The task is to find which of 10 crystals that contain nitrogen has a band gap of 1.83 eV, give or take 0.10 eV. Each candidate is calculated in turn with PBE, using VASP. These calculations start from structures that had already been relaxed, using LDA rather than the method applied here. To guide the choice, the table below gives the mean atomic mass of each candidate, which is known in advance.

| candidate | structure | mean atomic mass (u) |
|---|---|---|
| AlN | zinc blende | 20.49 |
| Zr2Hf3N5 | R-3m | 78.80 |
| HfN | rock salt | 96.25 |
| Sc2AlGa3N6 | C2/m | 34.18 |
| Sc5P2N3 | R-3m | 32.87 |
| ScInN2 | Pmmn | 46.95 |
| WN | wurtzite | 98.92 |
| Sc2AlN3 | Cmcm | 26.49 |
| ZrHfN2 | P-6m2 | 74.43 |
| Si3N4 | P31c | 20.04 |

In earlier results for crystals that contain nitrogen, the mean atomic mass and the band gap have mostly moved in opposite directions, so that a higher mean atomic mass meant a smaller band gap. The search follows this trend.

1. Starting with Zr2Hf3N5, we find a band gap of 0.00 eV.
2. The result is below the target. Turning to a crystal with a lower mean atomic mass, we pick ScInN2 (46.95 u) and get 1.81 eV.

This is close enough to the target of 1.83 eV, so this crystal is the one the search was looking for, found after two runs.